For Hf2TiRuN4 (Pmmm), we are looking for the pressure that gives a density of 10.96 g/cm³ within 0.01 g/cm³. Each run is a PET-OMat-S calculation in UPET 0.3.1. The available settings are 0, 2, 4 and 6 GPa, and nothing in between can be run.

At 6 GPa, the starting point, the result is 11.04 g/cm³. So far the result is too high. Since pressure raises the density, we moved to 2 GPa next, and that gave 10.88 g/cm³. A linear estimate from the last two runs points to about 4.0 GPa. The nearest available setting is 4 GPa, and it gives 10.96 g/cm³. That result falls inside the tolerance, which completes the search.